So for InBi (P4/nmm), we're looking for the share of Bi replaced by Sb where the mean nearest-neighbour distance comes out at 3.0014 Å, within 0.0060 Å. The runs are PBEsol, done in VASP. We can't pick any setting we like. We can run at 0, 25, 50, 75 and 100 %, and only there.

Let's begin at 25 %. We get 3.0688 Å.

The value is too high. To see which way it moves, we need a second run. At 75 % it's 3.0231 Å.

Put a straight line through those two points. The target sits at roughly 99 %. We run 100 %, the nearest setting, and get 3.0050 Å.

That is inside the tolerance. We end the search after three runs.